For ZrS2 (CdI2 type), we look for the isotropic strain that gives a pressure of 1.5 GPa within 0.4 GPa. Each run is a calculation with PBEsol in the unnamed plane-wave code. Each run must use one of the following settings: -3, -2.5, -2, -1.5, -1, -0.5, +0.5, +1, +1.5, +2.5 and +3 %.

A first calculation is made at +1.5 %. The result is -2.1 GPa. It is known that compressing the lattice raises the pressure. With the present value too low, the search therefore continues with -1.5 %, and the result is 2.6 GPa. A straight line through the last two runs reaches the target at about -0.80 %. The nearest available setting is -1 %, which gives 1.7 GPa. With this value the target of 1.5 GPa is met within the tolerance, and the search is finished.